**Finding the strain along [010] under uniaxial stress that gives LaTa3O9 (C2/m) a target band gap**

The question here is at which strain along [010] under uniaxial stress the band gap of LaTa3O9 (C2/m) reaches 2.79 eV, within 0.01 eV, and we answer it with r2SCAN calculations in VASP. Structure relaxation was done separately with PBEsol before the calculations shown here. Only the settings -1, 0, +1 and +2 % are available for runs, so the search is limited to these.

The search begins at 0 %, where the value is 2.82 eV.

Since the value is too high and one point alone gives no direction, we try −1 % next, which yields 2.85 eV.

Drawing a straight line through the last two results puts the target near +1.0 %, so we run at +1 %, the closest setting available, and get 2.79 eV.

This lies within the tolerance of the target, so the search ends here, after three runs.